### Searching films with (11-20) faces for a target ionisation energy

Which of 13 films with (11-20) faces has an ionisation energy of 6.95 eV, within 0.09 eV? We calculate the ionisation energy one candidate at a time with r2SCAN in VASP.

Earlier calculations give the band gap of each candidate, listed below.

```
candidate         crystal structure             film  band gap (eV)
HgSe(11-20)                wurtzite            4.4 Å          1.669
PdAs2O6(11-20)                P-31m            4.9 Å          1.982
CaZn2P2(11-20)                P-3m1            6.0 Å          1.060
Al2O3(11-20)                    R3m           10.6 Å          4.133
MgCdTe2(11-20)                 P3m1            6.9 Å          2.626
SiSn(11-20)                wurtzite  8.4 Å, H-capped          1.761
Al3In2P5(11-20)                 R3m            6.0 Å          0.881
InAlN2(11-20)                   R3m            9.9 Å          1.221
CdHgTeS(11-20)                  R3m            8.9 Å          1.429
Ga2AsN(11-20)                  P3m1            5.4 Å          0.836
Si4GeSn(11-20)                 P3m1  8.1 Å, H-capped          1.413
BeCdHgSe3(11-20)               P3m1            8.1 Å          1.691
Sn3Te2Se(11-20)               P-3m1            8.7 Å          0.840
```

Among films with (11-20) faces, a larger band gap has mostly gone with a higher ionisation energy in earlier results, and the search uses this as a guide.

1. A first run on Sn3Te2Se(11-20) yields 4.69 eV.
2. The value lies below the target. Next is MgCdTe2(11-20), whose band gap of 2.626 eV is larger, and it gives 5.88 eV.
3. Below target, so we choose a larger band gap. Al2O3(11-20) (4.133 eV) gives 6.96 eV.

Here the search ends, since this is the crystal that was looked for.